The task: find the thickness of a film with (11-20) faces at which NaBiS2 (R-3m) has a band gap of 2.33 eV, give or take 0.04 eV. Calculations with revPBE+D3(BJ), run in CP2K 2026.2, will answer it. One detail to keep in mind is that the crystal structures were relaxed with PBEsol before these calculations were made. You cannot pick any value you like here. Runs are possible at 4, 8, 12 and 16.1 Å, and at no other settings.

Starting at 8 Å, the result is 1.88 eV. This value is below the target, and one point alone does not show the direction to move. A second run at 4 Å gives 2.36 eV. This result is close enough to the target of 2.33 eV, and the search stops here after two runs.